Find the share of In replaced by Na for which the lattice parameter a of GaInO2 (single layer) equals 3.238 Å, within 0.002 Å. The calculations use PET-OMat-S and run in UPET 0.3.1. Only the following settings can be computed: 0, 33.3, 66.7 and 100 %.

Start with 66.7 %. The calculation returns 3.245 Å.

We are too high, but one run cannot show the way. The next run is at 100 %. It gives 3.321 Å.

The direction was wrong. A run on the other side, at 33.3 %, gives 3.239 Å.

This is within the tolerance, so the search ends.

All runs so far are collected in the following table, in order.

| share replaced (%) | a (Å) |
|---|---|
| 66.7 | 3.245 |
| 100 | 3.321 |
| 33.3 | 3.239 |